# Which of the sulfur-doped crystals has the wanted substitution energy

Which of 8 sulfur-doped crystals has a substitution energy of 1.84 eV, within 0.10 eV? The substitution energy is calculated for one candidate at a time. The calculations use SevenNet-l3i5 in SevenNet 0.13.0. The change in volume per atom of every candidate is known from earlier calculations. Here they are.

| candidate | crystal structure | defect | change in volume (%) |
|---|---|---|---|
| BaCu4As2 | R-3m | S-doped, cell of 28 atoms | −0.45 |
| La5Sn3O | I4/mcm | S-doped, cell of 36 atoms | 1.36 |
| ThBaTe4 | C2/m | S-doped, cell of 36 atoms | −1.04 |
| Ca2NCl | P-3m1 | S-doped, cell of 36 atoms | 2.63 |
| Sc3InN4 | Fmmm | S-doped, cell of 32 atoms | 3.31 |
| La3SnO3 | C2/m | S-doped, cell of 28 atoms | 2.68 |
| Si5GeN8 | I-4 | S-doped, cell of 28 atoms | 4.76 |
| TaWMoP3 | P3m1 | S-doped, cell of 24 atoms | −0.47 |

Earlier results cover sulfur-doped crystals. In them, the substitution energy is mostly higher where the change in volume per atom is larger. This helps decide which candidate to try.

The search begins with S-doped Ca2NCl. The substitution energy is −1.47 eV.

That is too low. So the next crystal should have a larger change in volume per atom. The choice is S-doped Si5GeN8, with a change in volume per atom of 4.76 %. It gives 3.48 eV.

That is too high. So the next crystal should have a smaller change in volume per atom. The choice is S-doped La3SnO3, with a change in volume per atom of 2.68 %. It gives 2.68 eV.

The search ends here without a match. The results so far and the guiding rule place the wanted change in volume per atom between 2.63 % and 2.68 %. No untried candidate falls in that range. The closest result came from S-doped La3SnO3, with 2.68 eV.